Finding the strain along [0001] under uniaxial stress at which SiGe3 (P-6m2) reaches the wanted transverse strain

Goal: the strain along [0001] under uniaxial stress at which the transverse strain of SiGe3 (P-6m2) reaches -0.19 %, within 0.04 %. Calculations with PET-OMAD-S in UPET 0.3.1 answer this. The available settings are limited to -2, -1, +1 and +2 %.

At +2 %, the first run gives -0.35 %. The value so far is too low. Since a crystal that is stretched in one direction usually shrinks across it, the next run used -1 %, which gave 0.18 %. By a straight line through the last two points, the target lies near +1.1 %. At +1 %, the closest available, the result is -0.19 %. That lies within tolerance of the target of -0.19 %. The search ends after three runs.